The aim is to find, among 12 crystals of three elements, one with a maximum zone-centre phonon frequency without LO shift of 185 cm⁻¹, give or take 30 cm⁻¹. Candidates are calculated one by one with AM05 in SIESTA. The table below gives the known mean atomic mass of each candidate.

| candidate | structure | mean atomic mass (u) |
|---|---|---|
| InB3P4 | P-43m | 33.9 |
| Ga2InSb3 | Imm2 | 103.3 |
| MgZnSe2 | P6_3mc | 61.9 |
| LiTa2O5 | Cmcm | 56.1 |
| SnClF | P4/nmm | 57.7 |
| Sc2SeO2 | I4/mmm | 40.2 |
| Cd3PbSe4 | Amm2 | 107.5 |
| HgZnTe2 | R3m | 130.3 |
| WMoN2 | P3m1 | 77.0 |
| Li2GeN2 | I4/mmm | 22.9 |
| ZnCdO2 | P3m1 | 52.4 |
| GaCu6Sb | Pmm2 | 71.6 |

Among crystals of three elements, a higher mean atomic mass has mostly gone with a lower maximum zone-centre phonon frequency without LO shift in earlier results. That is used here to pick candidates.

We start with GaCu6Sb. Its maximum zone-centre phonon frequency without LO shift comes out at 243 cm⁻¹. Above target. Next is WMoN2, chosen for its higher mean atomic mass (77.0 u), and it gives 755 cm⁻¹. Contrary to the rule of thumb, WMoN2 moved the result away from the target. Other factors besides mean atomic mass are at work, so the search continues. The next candidate, HgZnTe2, has a higher mean atomic mass of 130.3 u and gives 190 cm⁻¹. This crystal meets the target, so the search is done.